**Determination of the share of Pb replaced by Sn at which SrPb3 (Cu3Au type) attains a specified maximum zone-centre vibration frequency**

The question considered is which share of Pb replaced by Sn brings the maximum zone-centre vibration frequency of SrPb3 (Cu3Au type) to 126.4 cm⁻¹, with a tolerance of 0.9 cm⁻¹. It is answered by MACE-MPA-0 calculations in MACE 0.3.16. The search is restricted to the computed settings, namely 0, 33.3, 66.7 and 100 %.

The run at 66.7 %, the first of the series, gives 119.9 cm⁻¹.
The value is too low, and a single point does not indicate the direction of change. A second run at 100 % gives 126.2 cm⁻¹.
This value lies within the tolerance of the target, and the search stops after two runs.